Using SevenNet-0+D3(BJ) in SevenNet, I looked for the biaxial strain in the (0001) plane at which the mean nearest-neighbour distance of Al3SbAs2 (P3m1) equals 2.4886 Å to within 0.0004 Å. Only the following settings could be computed: -1, -0.5, 0, +0.5 and +1 %.

I started at 0 % and got 2.4899 Å. So far the value was too high. It is well established that stretching a crystal usually moves its atoms apart, so the next setting to try was −0.5 %, and it gave 2.4878 Å. No available setting meets the target of 2.4886 Å within the tolerance. It sits between the results for −0.5 % and 0 %, which are neighbours, and the nearer one is −0.5 % at 2.4878 Å. Interpolating linearly between the two puts the target at about −0.31 %.